Using MACE-MPA-0 in MACE 0.3.16, we calculate the elastic constant C11 of 9 crystals of space group P31m that contain nitrogen one after the other until one of them comes within 9.00 GPa of 351.90 GPa. From earlier calculations, the formation energy of each candidate is already known. The values are listed below.

```json
[
  {"candidate": "Ga3B2SbAs3N3", "formation energy (eV/atom)": -0.014},
  {"candidate": "Sc2AlGa3P5N", "formation energy (eV/atom)": -0.524},
  {"candidate": "ZrAlN", "formation energy (eV/atom)": -0.813},
  {"candidate": "ScGa3In2N6", "formation energy (eV/atom)": -0.474},
  {"candidate": "In6As3P2N", "formation energy (eV/atom)": -0.138},
  {"candidate": "Al5GaN6", "formation energy (eV/atom)": -1.306},
  {"candidate": "HfAlN", "formation energy (eV/atom)": -0.778},
  {"candidate": "Al3Ga2InN6", "formation energy (eV/atom)": -0.875},
  {"candidate": "Al6As3P2N", "formation energy (eV/atom)": -0.576}
]
```

In crystals of space group P31m that contain nitrogen, as earlier results show, the elastic constant C11 mostly decreases as the formation energy becomes higher. This served as our guide in the search.

1. We start with Ga3B2SbAs3N3, which gives 125.68 GPa.
2. Too low, so we move to a lower formation energy. The candidate Al3Ga2InN6 has -0.875 eV/atom and gives 309.19 GPa.
3. The last result falls short, so we go to Al5GaN6, where the formation energy is lower (-1.306 eV/atom). The calculation gives 348.95 GPa.

That matches the target of 351.90 GPa, and the search stops after three runs.